Searching among crystals that contain gallium for a wanted band gap

In this part I wanted to find out which of 14 crystals that contain gallium has a band gap of 3.127 eV, within 0.100 eV. I calculated the band gap for one candidate at a time with TASK in GPAW 26.7.0. The atomic positions and cell shapes come from a relaxation that I had done before with PBEsol. The candidates and their known mean atomic mass are given in the following table.

| candidate | structure | mean atomic mass (u) |
|---|---|---|
| ZnBeGaCuS4 | I-4 | 42 |
| GaInP2 | P-4m2 | 62 |
| GaAlP2 | P-4m2 | 40 |
| Ga2SbAs | P3m1 | 84 |
| GaInAsP | Pmm2 | 73 |
| ZnGa2O4 | spinel | 38 |
| GaF3 | R-3c | 32 |
| GaN | zinc blende | 42 |
| Sc2GaN3 | P-3m1 | 34 |
| SrGa2As2 | P2_1/c | 75 |
| Ga4SbAsP2 | Cm | 67 |
| AlGaCu2O4 | Pnnm | 36 |
| AlGa2N3 | Cc | 35 |
| Al2GaP3 | I-4m2 | 36 |

For crystals that contain gallium, earlier results suggest that the band gap is mostly smaller when the mean atomic mass is higher. I used this rule to pick candidates. I began the search with SrGa2As2 and obtained 1.984 eV. The value was too low. I therefore picked Ga4SbAsP2, with a lower mean atomic mass of 67 u, and got 1.024 eV. The result for Ga4SbAsP2 moved away from the target, against the rule of thumb, so the mean atomic mass is clearly not all that matters. I continued the search anyway. Because the result was too low, I looked for a lower mean atomic mass and chose ZnBeGaCuS4 at 42 u. I got 3.120 eV. So this is the crystal I was searching for, and I stopped at this point.